# Search for the pressure that gives WMo2C3 (P-6m2) a target lattice parameter c

The search concerns WMo2C3 (P-6m2): which pressure gives a lattice parameter c of 8.395 Å, within 0.003 Å? It is carried out with PBEsol in VASP 6.6.1. No settings other than 0, 3, 6 and 9 GPa are available for runs.

The search begins at 0 GPa, which gives 8.448 Å. The value so far is too high. Since pressure usually shortens the lattice parameters, 6 GPa was run next. It gave 8.413 Å. A straight line through the two latest results meets the target at about 9.1 GPa. The setting 9 GPa is taken as nearest and gives 8.397 Å. This result lies within the tolerance, so no further runs are needed. Total: three runs.